### Finding the right share of Te replaced by S for a chosen lattice parameter c in ZnHgTeSe (P3m1)

We want the share of Te replaced by S at which ZnHgTeSe (P3m1) has a lattice parameter c of 6.985 Å, to within 0.010 Å, and we find it with PBE calculations in the unnamed code. The possible settings are 0, 33.3, 66.7 and 100 %. Runs at other values are not an option.

The search opens at 0 %, with a result of 7.192 Å.
The opening run sat at one end of the range of settings, and its value was too high. With only one direction left to explore, we move to 66.7 %, which produces 6.979 Å.
That is close enough, and the search ends.
Interpolated between the runs, the precise point for 6.985 Å lies near 64.8 %.